**Looking among crystals that contain selenium for a given effective electron mass**

The question is which of 15 crystals that contain selenium has an effective electron mass of 0.42 mₑ, within 0.01 mₑ. We calculate the effective electron mass one candidate at a time, with PBEsol+D3(BJ) in GPAW. For the structures themselves we relied on a previous relaxation with r2SCAN+D3(BJ). Before choosing, we list the minimum direct gap of each candidate, which earlier calculations have already provided.

| candidate | structure | minimum direct gap (eV) |
|---|---|---|
| InSe | P-6m2 | 0.30 |
| In4Se3S | P3m1 | 0.42 |
| AlSe | C2/m | 1.96 |
| Al8Te2Se3S3 | Cm | 1.17 |
| Sn3Se4S2 | P3m1 | 1.00 |
| Bi2Se3 | R-3m | 0.30 |
| Ga3InSe4 | P2_1/m | 0.66 |
| Ga4TeSeS2 | Cm | 0.93 |
| Ga3In5Se8 | P3m1 | 0.40 |
| SiSe2 | Ibam | 1.88 |
| GaSe | C2/m | 1.43 |
| SiSeS | P3m1 | 1.50 |
| Ga8Te2Se3S3 | Cm | 0.86 |
| Ga4Se3S | P3m1 | 1.01 |
| Ga4Se3S | Cm | 1.03 |

Among crystals that contain selenium, a larger minimum direct gap has mostly gone with a larger effective electron mass in earlier results. We use this to decide which candidate to try. The search begins with Ga3In5Se8, whose effective electron mass turns out to be 0.09 mₑ. That is too low, so we turn to a crystal with a larger minimum direct gap: GaSe, whose minimum direct gap is 1.43 eV. It gives 0.27 mₑ. The value falls short, so we go to AlSe, whose minimum direct gap of 1.96 eV is larger. We obtain 0.42 mₑ. That matches the target of 0.42 mₑ, so this crystal is the one sought.